Finding the strain along [0001] under uniaxial stress that gives Mg2ZnO3 (P-3m1) the wanted birefringence

The question addressed here is at which strain along [0001] under uniaxial stress the birefringence of Mg2ZnO3 (P-3m1) reaches -0.0286, within 0.0010, and calculations with the unnamed plane-wave code at the PBEsol level are used to answer it. Only the settings -1.6, -0.8, 0, +0.8 and +1.6 % are accessible to the calculations, which restricts the comparison to these points.

At 0 %, the initial calculation yields -0.0208.
This value is too high, and since a single run cannot show which direction to take, a second run is made at +0.8 %, giving -0.0157.
Since the last step led away from the target, the calculation is placed on the other side at -0.8 % and returns -0.0260.
The last step went in the right direction but not far enough, so the next run is made further on, at -1.6 %, giving -0.0309.
The target of -0.0286 falls between the results for -1.6 % and -0.8 %, two neighbouring settings, and since neither is within the tolerance, the search concluded without a match. The closest result is that of -1.6 %, at -0.0309, while a straight line between the two points meets the target at about -1.22 %.